Finding the share of As replaced by P at which Ga4InAs5 (I-4) reaches a target band gap

To answer at which share of As replaced by P the band gap of Ga4InAs5 (I-4) reaches 0.822 eV within 0.060 eV, runs with r2SCAN in GPAW 26.7.0 are carried out. All calculations start from structures relaxed earlier with PBEsol. Only the settings 0, 20, 60, 80 and 100 % were available for the runs.

A first run is made at 80 % and gives 1.868 eV. The value is too high. Which way to move is not yet known from one run, so 60 % is tried next and gives 1.587 eV. Drawing a straight line through the last two results puts the target at about 6 %, so the next run is at 0 %, the nearest setting available. It gives 0.813 eV. The tolerance is satisfied at this point, which concludes the search.